Screening crystals that contain zinc by band gap

We looked for a crystal among 11 crystals that contain zinc whose band gap is 3.831 eV, within 0.100 eV, calculating one candidate at a time using PBE0@PBE in GPAW 26.7.0. The crystal structures were relaxed beforehand with PBEsol, a different method from the one used for the values here.

The table below gives the mean atomic mass of each candidate, which is known beforehand.

| candidate | structure | mean atomic mass (u) |
|---|---|---|
| ZnCd7Te8 | P3m1 | 117.07 |
| Zn2PI | R3m | 72.16 |
| ZnGa6SiN8 | Pm | 38.99 |
| ZnBeTeSe | R3m | 70.24 |
| MgZnGeSnO6 | R3 | 37.70 |
| Zn4Se3S | Pm | 66.31 |
| LiNbZnO4 | P4_122 | 32.75 |
| Zn2CdS3 | P6_3mc | 56.56 |
| ZnCd3S4 | P-43m | 66.36 |
| ZnHgS2 | Pmn2_1 | 82.52 |
| MgZn3Te4 | I-42m | 91.36 |

Earlier data on crystals that contain zinc point the way here. Those with a higher mean atomic mass mostly show a smaller band gap.

First in line is MgZnGeSnO6. Its band gap is 4.911 eV. Above the target, so the search turns to a higher mean atomic mass. For ZnCd3S4, with a mean atomic mass of 66.36 u, the result is 3.000 eV. A straight line through the last two results puts the target at a mean atomic mass of about 53.90 u. Of the crystals left, Zn2CdS3 comes nearest (56.56 u), and it gives 3.350 eV. A straight-line estimate through the last two results lands at a mean atomic mass of about 43.09 u. Since ZnGa6SiN8, at 38.99 u, is closest among the rest, it was run next and gave 3.833 eV. That settles it. This crystal is the one looked for, after four runs in total.